## Finding the thickness of a film with (001) faces at which NbC (rock salt) reaches the wanted work function

Goal: the thickness of a film with (001) faces at which the work function of NbC (rock salt) reaches 3.358 eV, within 0.020 eV. Calculations with PBE in SIESTA answer this. All calculations use structures relaxed with PBEsol. Runs are possible only at 4.4, 6.7, 8.9 and 11.1 Å.

Run 1 at 11.1 Å gives 3.492 eV. Since the first run, at an extreme setting, came out too high, settings on only one side are left. Next: 8.9 Å, giving 3.370 eV. The result meets the target of 3.358 eV within tolerance, and the search is complete.